At which thickness of a film with (10-10) faces does the band gap of CdTe (wurtzite) come to 1.30 eV, within 0.03 eV? Calculations with PBE+D3(BJ) in GPAW 26.7.0 answer this. The structures used here come from an earlier relaxation with PBEsol. Runs are available only at the following settings: 4, 7.9, 11.9 and 15.9 Å.

The first calculation is done at 4 Å and comes out at 1.78 eV. Since the first value, taken at one end of the available settings, was too high, the remaining candidates all lie on a single side. Next comes 7.9 Å, and it gives 1.44 eV. Going the same way a bit further, the run at 11.9 Å gives 1.29 eV. The result lies within the tolerance, and the search is finished.